Among 12 crystals of space group P-31m, we look for one with a density of 5.3 g/cm³, to within 0.4 g/cm³. Each candidate is calculated in turn with PBE, using the unnamed code. For every candidate we already have the mean atomic mass, and the table gives it.

| candidate | mean atomic mass (u) |
|---|---|
| Ta2N | 125 |
| Pd2PtS6 | 67 |
| Sn2As | 104 |
| BaSi12 | 36 |
| HfSn2Te6 | 131 |
| Hf2O | 124 |
| V2MoS6 | 43 |
| PC5 | 15 |
| YC12 | 18 |
| Hf2SnTe6 | 138 |
| NaP3 | 29 |
| PdPt2S6 | 77 |

For crystals of space group P-31m, earlier results suggest that where the mean atomic mass is higher, the density is mostly higher as well. That points us toward the next candidate. First we calculate Ta2N and obtain 15.5 g/cm³. Too high. The next candidate, PC5, has a lower mean atomic mass of 15 u and gives 2.2 g/cm³. A straight line through the last two results puts the target at a mean atomic mass of about 41 u. Of the remaining candidates, V2MoS6 comes nearest (43 u), and it gives 3.6 g/cm³. From a linear estimate based on the last two results, the target lies at a mean atomic mass of about 77 u. The nearest remaining candidate, PdPt2S6 with 77 u, gives 5.5 g/cm³. That matches the target of 5.3 g/cm³, so this crystal is the one sought.